# Tuning the volume per atom of Si5Sn3 (R3m) by biaxial strain in the (0001) plane

Question: at which biaxial strain in the (0001) plane does the volume per atom of Si5Sn3 (R3m) reach 25.707 Å³, within 0.040 Å³? The answer is obtained from MACE-MPA-0 calculations in MACE. Calculations are available only at 0, +0.8, +1.6 and +2.4 %.

Starting at +1.6 %, the value obtained is 26.206 Å³.

It is known that stretching a crystal usually gives it more volume. As the value so far is too high, the search continued with 0 %. The result was 25.686 Å³.

This meets the target within the tolerance. No further runs were made.